**Search over biaxial strain in the (111) plane for a wanted density of CoSi2 (fluorite)**

Calculations with PET-OMAD-S in UPET were used to find the biaxial strain in the (111) plane at which CoSi2 (fluorite) has a density of 5.19 g/cm³, within 0.01 g/cm³. No runs can be made at settings other than -2.25, -1.5, -0.75 and 0 %.

The search was started at 0 %, where 5.10 g/cm³ was obtained. So far the value is too low. The next setting, -0.75 %, was picked on the side indicated by the fact that stretching a crystal usually lowers its density, and it gave 5.14 g/cm³.

The last two runs, joined by a straight line, reach the target at about -1.69 %. The run at -1.5 %, the nearest available setting, gave 5.19 g/cm³. The target of 5.19 g/cm³ is met within the tolerance, so no further runs were needed.